**The Young's modulus across crystals of four elements: locating a target value**

Which of 13 crystals of four elements has a Young's modulus of 294.3 GPa (tolerance 9.0 GPa)? Candidates are evaluated sequentially with GFN1-xTB in tblite.

For each candidate, the mean nearest-neighbour distance is available from earlier calculations and is given in the table below.

```
candidate          mean nearest-neighbour distance (Å)
Mo6PbSe4S4 (P-1)                                  2.60
Si5Ge2SnC4 (P3m1)                                 2.01
WMoSe3S (P3m1)                                    2.51
ZrSi4GeN8 (I-4)                                   1.78
Al5GaAs5P (Pm)                                    2.41
AlGaIn2P4 (Pm)                                    2.43
TiVCN (P4/mmm)                                    1.99
In5AsP3N (Cm)                                     2.45
AlGa2In3P6 (Cm)                                   2.44
AlGaIn2P4 (P-4m2)                                 2.45
Al3Ga2As4P (Imm2)                                 2.42
Al2Ga2InP5 (Imm2)                                 2.42
AlB5As3N3 (Cm)                                    1.74
```

For crystals of four elements, a lower Young's modulus is mostly found together with a larger mean nearest-neighbour distance, according to earlier results. Candidates are chosen accordingly. The first calculation, for Al3Ga2As4P, yields 79.3 GPa. The value falls short of the target. AlB5As3N3, whose mean nearest-neighbour distance is smaller at 1.74 Å, is calculated next. It gives 290.1 GPa. This crystal meets the criterion. The search ends after two runs.